### Finding the biaxial strain in the (0001) plane at which ZrHfS4 (P-3m1) attains a chosen mean nearest-neighbour distance

I sought the biaxial strain in the (0001) plane at which the mean nearest-neighbour distance of ZrHfS4 (P-3m1) reaches 2.542 Å within 0.001 Å, using PBE+D3(BJ) calculations in GPAW. Calculations can be carried out only at the following settings: -1.6, -0.8, 0, +0.8 and +1.6 %.

The first run, at 0 %, gave 2.548 Å. The value obtained so far was too high. Since stretching a crystal usually moves its atoms apart, I chose -1.6 % as the next setting, which gave 2.536 Å. From a linear estimate through the last two points, the target should lie at roughly -0.80 %. I chose -0.8 % as the nearest available setting, which gave 2.542 Å. With this value inside the tolerance, I stopped the search after three runs in total.

The complete sequence of runs described above is listed in the following table.

| strain (%) | mean nearest-neighbour distance (Å) |
|---|---|
| 0 | 2.548 |
| -1.6 | 2.536 |
| -0.8 | 2.542 |